Which strain along [0001] under uniaxial stress gives Al5Cu (P-3m1) a maximum zone-centre phonon frequency without LO shift of 367 cm⁻¹, within 1 cm⁻¹? We address this with r2SCAN calculations in the unnamed code. Calculations are available only at -4.5, -3, -1.5 and 0 %.

Our first run uses 0 % and returns 343 cm⁻¹. A value that is too low results from the first, extreme setting. Only the settings on one side stay in play. -1.5 % follows and gives 358 cm⁻¹. The last two runs define a straight line. This line meets the target at about -2.4 %. We use -3 %, the nearest available setting, and obtain 363 cm⁻¹. A linear estimate places the target near -4.2 %. The closest available setting is -4.5 %. The run gives 367 cm⁻¹. The search is complete after four runs, as this result lies within the tolerance.